### Selecting from crystals of space group P3m1 that contain sulfur a crystal of given effective electron mass

We seek, among 9 crystals of space group P3m1 that contain sulfur, a crystal with an effective electron mass of 0.110 mₑ to within 0.003 mₑ. Each candidate is calculated in turn with PBE, using SIESTA 5.4.2.

Earlier calculations provide the band gap for every candidate, as collected below.

```
candidate   band gap (eV)
Zn5Cd3S8            1.409
Zn2TeS              0.428
Mg2Cd2SeS3          1.279
Mg2Zn4SeS5          1.933
Mg3CdSe2S2          2.177
Zn3CdSe2S2          1.408
ZnHgS2              0.507
Zn4TeSeS2           0.411
Mg2Cd4SeS5          1.600
```

The candidates are chosen with a rule drawn from earlier results for crystals of space group P3m1 that contain sulfur, in which those with a larger band gap have mostly shown a larger effective electron mass.

For the first candidate, Mg2Zn4SeS5, the effective electron mass is found to be 0.182 mₑ. This is too high, so a crystal with a smaller band gap comes next: ZnHgS2, whose band gap is 0.507 eV. It gives 0.075 mₑ. Being too low, this points towards a larger band gap. The candidate Mg2Cd2SeS3, with a band gap of 1.279 eV, gives 0.179 mₑ. With the value of 0.075 mₑ for ZnHgS2 as the nearest result, the search has reached its end. What has been computed so far, read together with the rule that shaped the search, requires a band gap between 0.507 eV and 1.279 eV. Among the candidates still untried, none has a band gap in that range.